At which pressure does Na2S (antifluorite) reach a minimum direct gap of 6.41 eV, within 0.04 eV? We settle this with GLLB-SC calculations done in GPAW. The crystal structures were relaxed beforehand with PBEsol, a different method from the one used for these values. The setup allows runs at 0, 2, 4 and 8 GPa only, and nothing in between.

The search begins at 0 GPa, with a result of 5.71 eV. The first run already used the setting at the end of the range, and its value came out too low. Only settings on one side remain, so the next run used 2 GPa, which gave 5.93 eV. A linear estimate from the two most recent runs gives about 6.4 GPa. The nearest available setting is 8 GPa, which yields 6.42 eV. That meets the target of 6.41 eV within the tolerance, which ends the search after three runs.